Using VASP 6.6.1 with PBEsol, runs at several settings were made to find the pressure at which the lattice parameter c of TlPbI2Br (P4/mmm) is 5.4187 Å, within 0.0200 Å. Only the settings 0, 1.5, 3 and 6 GPa were available for the runs.

I started with a run at 0 GPa, which gives 5.7691 Å. Physics gives a clear hint here: pressure usually shortens the lattice parameters. With the value too high, the next setting to try was 1.5 GPa, and it produced 5.6532 Å. Since the last change moved the value the right way but not far enough, I went further to 3 GPa, where the result is 5.5641 Å. A linear estimate from the last two runs puts the target near 5.4 GPa, so I chose the nearest available setting, 6 GPa, where the result is 5.4278 Å. This meets the target of 5.4187 Å within the tolerance, which brought the search to an end.